## Matching a target surface energy among films with (110) faces that contain molybdenum

The aim is to find, among 10 films with (110) faces that contain molybdenum, one with a surface energy of 2.88 J/m², give or take 0.09 J/m². Candidates are calculated one by one with r2SCAN in the unnamed plane-wave code. Earlier calculations already give the mean nearest-neighbour distance of each candidate:

```
candidate	crystal structure	film	mean nearest-neighbour distance (Å)
MoB4(110)	Immm	15.2 Å	1.839
NiMoO4(110)	Cmcm	4.7 Å	1.829
Ta5CoMo4(110)	P4/mmm	9.0 Å	2.658
Ta3WMo2(110)	P4/mmm	4.5 Å	2.659
ZnMoO4(110)	P2/c	3.6 Å	1.786
MoSiGe(110)	I4mm	4.6 Å	2.507
WMoN(110)	Imma	4.5 Å	1.982
WMoN2(110)	Pmm2	5.0 Å	2.065
TiMo8(110)	I4/mmm	13.3 Å	2.675
TiTa4Mo5(110)	P4/mmm	6.8 Å	2.738
```

In earlier results for films with (110) faces that contain molybdenum, a higher surface energy mostly came with a larger mean nearest-neighbour distance, so the mean nearest-neighbour distance serves as a guide.

We start with MoSiGe(110). Its surface energy comes out at 1.96 J/m². The result is below the target. Moving to a larger mean nearest-neighbour distance, we try TiTa4Mo5(110) (2.738 Å), which gives 2.82 J/m². This is the crystal we were looking for, found after two runs.